Sought: the biaxial strain in the (0001) plane that gives HfSiC2 (P6_3mc) a minimum direct gap of 1.046 eV ± 0.004 eV. Method: PBE. Program: GPAW. Calculations are available only at -0.8, 0, +0.8 and +1.6 %.

Run 1: 0 %, result 1.079 eV.
The value exceeds the target. One run does not show which way to go, so the next is at -0.8 %, giving 1.048 eV.
This meets the target within the tolerance. No further runs were made.